Share of P replaced by As needed for a chosen mean nearest-neighbour distance in AlIn3SbP3 (Amm2)

At which share of P replaced by As does the mean nearest-neighbour distance of AlIn3SbP3 (Amm2) reach 2.510 Å, within 0.004 Å? Calculations with PET-MAD-S 1.6 in UPET 0.3.1 are used to find out. Runs can be done only at 0, 33.3, 66.7, 83.3 and 100 %, and at no other settings.

The search opens with a run at 83.3 %. The result is 2.552 Å.

That is above the target, and a single run does not show which way to move, so a second run is made at 100 %. It gives 2.575 Å.

A straight line through the last two runs reaches the target at about 53 %. The nearest available setting is 66.7 %, which gives 2.535 Å.

A linear estimate from the last two runs points to about 46 %. The closest setting we can use is 33.3 %, and it gives 2.512 Å.

This result is within tolerance, and the search is done.

Here are all the runs from above, in the order they were carried out.

```
share replaced (%),mean nearest-neighbour distance (Å)
83.3,2.552
100,2.575
66.7,2.535
33.3,2.512
```